At which thickness of a film with (110) faces does the mean nearest-neighbour distance of WSiGe (I4mm) come to 2.5554 Å? The answer is found by calculations with PBE in GPAW 26.7.0. A deviation of up to 0.0010 Å is accepted. The available settings are limited to 4.6, 7, 9.3 and 11.6 Å.

A first calculation is made at 4.6 Å. It returns 2.5422 Å.

With 7 Å, the second run gives 2.5559 Å. It is chosen because the first run, made at the end of the range, gave a value that is too low. Only one side of the range was left to search. The result matches the target of 2.5554 Å within the tolerance. No further runs are needed.